Using UPET and PET-OMat-S, a series of runs was performed on TaAl (P4/mmm) to locate the strain along [001] under uniaxial stress at which its volume per atom equals 16.95 Å³ within 0.01 Å³. Calculations are available only at -1, 0, +1 and +2 %.

The first run, at 0 %, gives 16.80 Å³. The result up to this point is too low. Given that stretching a crystal usually gives it more volume, the setting +2 % is taken next, and it gives 16.95 Å³. This result is close enough to the target, within the stated tolerance, and the search ends at this point.